**Candidates for a given transverse speed of sound among crystals of space group Pm**

The question addressed is which of 13 crystals of space group Pm has a transverse speed of sound of 2.357 km/s, within 0.070 km/s. The transverse speed of sound is calculated one candidate at a time with MACE-MPA-0 in MACE 0.3.16.

Each candidate is listed below with its mean atomic mass, which was known beforehand.

```
candidate     mean atomic mass (u)
TaPt7Si8                    110.70
YGaIn2N4                     55.54
Pd3PtSi2Ge2                  89.47
ZrTiV2Co4Si4                 49.09
ZrHfTi4N6                    45.44
SrHfZnCd3Sb4                115.58
AlGaIn6P8                    64.59
PtRu3Si3Ge                   81.90
Ti4Ni3RuSi4                  48.41
Mn2Cu4SiGeS8                 45.08
PdPt3Si4                    100.50
Al2GaInO6                    33.45
V3CoNi3Si                    51.99
```

For crystals of space group Pm, it is known from earlier results that a higher mean atomic mass mostly goes with a lower transverse speed of sound. Candidates are chosen with this in mind.

A first calculation was made for YGaIn2N4, giving 2.503 km/s.

That is too high, so the next candidate should have a higher mean atomic mass: AlGaIn6P8, with a mean atomic mass of 64.59 u. It gives 2.691 km/s.

With AlGaIn6P8, the result moved in the wrong direction, contrary to the rule of thumb. The mean atomic mass alone is evidently not decisive, and the search was carried on. Since the result was too high, PtRu3Si3Ge was chosen next for its higher mean atomic mass of 81.90 u. A value of 3.169 km/s was obtained.

The result for PtRu3Si3Ge moved away from the target, against the rule of thumb, so the mean atomic mass is evidently not all that counts. The search was continued. Since the result was too high, SrHfZnCd3Sb4 was chosen next for its higher mean atomic mass of 115.58 u. A value of 1.402 km/s was obtained.

A straight line through the last two results puts the target at a mean atomic mass of about 97.38 u. Of the remaining candidates, PdPt3Si4 comes nearest (100.50 u), and it gave 2.439 km/s.

The linear estimate based on the last two results is a mean atomic mass of about 101.69 u. Since TaPt7Si8, with 110.70 u, comes nearest among the remaining candidates, it was chosen, and 2.353 km/s was found.

With this result, the crystal sought is identified, and the search is stopped.